Which biaxial strain in the (010) plane gives the wanted in-plane stress for NaCuH2S2 (Pccm)

The task is to find the biaxial strain in the (010) plane at which the in-plane stress of NaCuH2S2 (Pccm) reaches 0.370 GPa, within 0.040 GPa. Calculations with PBE in SIESTA answer it. The search is limited to -1, -0.5, +0.5 and +1 %. Runs cannot be made at any other setting.

The opening run uses +0.5 %. It yields 0.157 GPa. The value so far is too low. It is known that more stretching needs more tensile stress. The next setting is therefore +1 %. It gives 0.347 GPa. This is within the tolerance. The search ends.